Using the unnamed code with r2SCAN+D3(BJ), we change the share of S replaced by Te for SnS2 (P4_2/nmc) until its lattice parameter c lies within 0.05 Å of 11.01 Å. Runs can be done only at 0, 12.5, 50, 75 and 100 %.

Starting point: 12.5 %, giving 11.30 Å. The value exceeds the target. To find the direction, a second run is made at 50 %. It gives 11.53 Å.

The value moved away from the target, so we turn around and try 0 %, which gives 11.00 Å. The result is close enough to 11.01 Å, and the search ends here. For exactly 11.01 Å, interpolation between the runs suggests about 0.4 %.